The aim is to find, among 12 films that contain selenium, one whose electron affinity comes to 3.880 eV, within 0.050 eV. I ran LDA in GPAW for one candidate at a time. The structures used here had already been relaxed with PBEsol.

Earlier calculations give the band gap for all candidates. I list them below.

| candidate | crystal structure | film | band gap (eV) |
|---|---|---|---|
| MgZn3Se2S2(11-20) | P3m1 | 9.8 Å | 2.13 |
| Hg3Te2Se(11-20) | P3m1 | 9.1 Å | 0.56 |
| ZnTl2GeSe4(100) | I-42m | 11.9 Å | 0.52 |
| AlCuSe2(110) | I-42d | 5.9 Å | 0.63 |
| LiBiTeSe(100) | Pmn2_1 | 6.7 Å | 0.61 |
| ZrHfSeO3(010) | – | 10 Å, Se at the surface | 1.82 |
| ZnSe(110) | – | 8 Å, Se at the surface | 1.86 |
| CdHgSeS(11-20) | R3m | 4.2 Å | 1.44 |
| GeSe2(110) | Pa-3 | 9.6 Å | 0.49 |
| ZnCdSe2(11-20) | P3m1 | 6.2 Å | 1.88 |
| Bi2Se3(010) | Pnma | 6.2 Å | 1.00 |
| CsInSe3(100) | P2_1/c | 8.0 Å | 1.66 |

For films that contain selenium, the earlier data suggest a pattern: the band gap and the electron affinity mostly move in opposite directions. So when I needed a smaller electron affinity, I looked at candidates with a larger band gap.

The search began with CsInSe3(100), which gave an electron affinity of 3.225 eV. The result was below the target, so the next run was Bi2Se3(010), with its smaller band gap of 1.00 eV. It gave 3.883 eV. The value is close enough to 3.880 eV, so this crystal is the one I wanted, found after two runs.